### Searching crystals of space group R3m for a given mean nearest-neighbour distance

We want to find, among 11 crystals of space group R3m, a crystal with a mean nearest-neighbour distance of 2.5591 Å, allowing 0.0400 Å either way. The mean nearest-neighbour distance is calculated one candidate after another with MACE-MPA-0 in MACE 0.3.16.

The table below gives the mean atomic mass of each candidate, which is known in advance.

| candidate | mean atomic mass (u) |
|---|---|
| ZrWSiC | 79 |
| ZnSiN2 | 30 |
| CaZrPI | 72 |
| Cr3PO7 | 27 |
| MnFe2Co2NiPdPt | 81 |
| Pt3SnPbTeS | 153 |
| KTiPI | 61 |
| ZrTa3AlC5 | 72 |
| Si2GeSn | 62 |
| MgScGa3CdO8 | 37 |
| Cd2SeS | 84 |

The search is guided by a trend seen in earlier results for crystals of space group R3m. In these, the ones with a higher mean atomic mass mostly have a larger mean nearest-neighbour distance as well.

Beginning with ZrTa3AlC5, we find 2.2276 Å.

Since the result is too low, we choose Cd2SeS, whose mean atomic mass of 84 u is higher. The calculation gives 2.6091 Å.

The straight line through the two latest results meets the target at a mean atomic mass of about 82 u. Among the remaining crystals MnFe2Co2NiPdPt, with 81 u, is closest, and its result is 2.5334 Å.

This is the crystal we were looking for, and it took three runs to find it.